**Dependence of the uniaxial stress of FeWO4 (P2/c) on strain along [001] under uniaxial stress**

The aim is to find the strain along [001] under uniaxial stress at which the uniaxial stress of FeWO4 (P2/c) reaches 4.1 GPa, within 0.4 GPa. Calculations with PBEsol in VASP 6.6.1 are used to answer this. Because the runs were restricted to -2, -1, +1 and +2 %, intermediate settings are not considered here.

For the first run, at −1 %, the value obtained is −2.2 GPa.

It is known that more stretching needs more tensile stress. With the current value too low, the search therefore continues at +2 %, where the result is 4.1 GPa.

This lies within the tolerance, and the search ends.